**Ag5Sn (R32) and the biaxial strain in the (10-10) plane needed for a target mean nearest-neighbour distance**

At which biaxial strain in the (10-10) plane does the mean nearest-neighbour distance of Ag5Sn (R32) reach 2.88 Å, within 0.01 Å? Calculations with PBEsol in the unnamed code answer this. Only the settings 0, +1.2, +2.4 and +3.6 % are available for calculation.

The first run, at 0 %, gives 2.90 Å. No setting lies past the first one, and that first run gives a value that is too high. The search therefore turns to the remaining side and tries +2.4 %, which produces 2.85 Å. Drawing a straight line through the two latest points puts the target near +1.0 %. At +1.2 %, the nearest setting we can use, the value is 2.88 Å. This one is within the tolerance, and the search finishes.